# Candidates for a given formation energy among crystals that contain magnesium

The question addressed is which of 11 crystals that contain magnesium has a formation energy of -2.375 eV/atom, within 0.100 eV/atom. The formation energy is calculated one candidate at a time with PBEsol in GPAW. Earlier calculations provide the mean nearest-neighbour distance of every candidate, as shown below.

```
candidate	mean nearest-neighbour distance (Å)
MgIn3 (Cu3Au type)	3.22
Li2MgSnSe2S2 (Pc)	2.44
MgCdTeS (R3m)	2.55
Cs2MgHfBr6 (P-3m1)	2.91
MgHgF3 (cubic perovskite)	2.17
LiMg4As3 (P-6m2)	2.65
Mg3HgSe2S2 (P3m1)	2.51
MgZnAgGe (F-43m)	2.82
MgNb6In (Pm-3)	2.66
LuMgIn3Tl3 (P-4m2)	3.20
MgZrTiO5 (Amm2)	1.96
```

Earlier results for crystals that contain magnesium show that those with a larger mean nearest-neighbour distance mostly have a higher formation energy. This trend is used to guide the choice of candidates.

A first calculation was made for LuMgIn3Tl3, giving -0.132 eV/atom. Since the result was too high, Li2MgSnSe2S2 was chosen next for its smaller mean nearest-neighbour distance of 2.44 Å. A value of -0.993 eV/atom was obtained. The last result lies above the target, which points to a crystal with a smaller mean nearest-neighbour distance. MgZrTiO5, at 1.96 Å, produces -3.164 eV/atom. According to a straight line through the last two results, a mean nearest-neighbour distance of about 2.13 Å is needed. The nearest remaining candidate, MgHgF3 (2.17 Å), gave -2.386 eV/atom. The target of -2.375 eV/atom is met by this crystal, so the search is ended here.